Calculations with SevenNet-l3i5+D3(BJ) (SevenNet 0.13.0) are used to find the biaxial strain in the (001) plane that brings the in-plane stress of ZrTiPb2O6 (Pmm2) to -1.2 GPa, within 0.2 GPa. Calculations are available only at the following settings: -1.6, -0.8, +0.8 and +1.6 %.

The first setting, +0.8 %, yields 0.4 GPa. The current value is too high. Since more stretching needs more tensile stress, the next run uses -0.8 % and gives -1.3 GPa. This meets the target of -1.2 GPa within tolerance, and the search stops. The interpolated setting for exactly -1.2 GPa is about -0.706 %.